### AlBPN (P3m1): volume per atom against share of Al replaced by Ga

AlBPN (P3m1): which share of Al replaced by Ga gives a volume per atom of 11.95 Å³, to within 0.03 Å³? Calculations with PBE in VASP 6.6.1 should answer this. Possible settings for the runs: 0, 33.3, 66.7 and 100 % only.

At 0 % the result is 11.62 Å³. A value below the target at the end of the range leaves only one direction open. The run with 66.7 % comes next and gives 11.89 Å³. Not there yet, though the trend is right. The run at 100 % gives 12.02 Å³. Search ended without a match. The target (11.95 Å³) falls between the results for 66.7 % and 100 %, which are adjacent settings, yet both are outside tolerance. 66.7 % comes nearest with 11.89 Å³. Linear interpolation puts the target at roughly 82 %.

Each of the runs above appears in the following table, in chronological order.

| share replaced (%) | volume per atom (Å³) |
|---|---|
| 0 | 11.62 |
| 66.7 | 11.89 |
| 100 | 12.02 |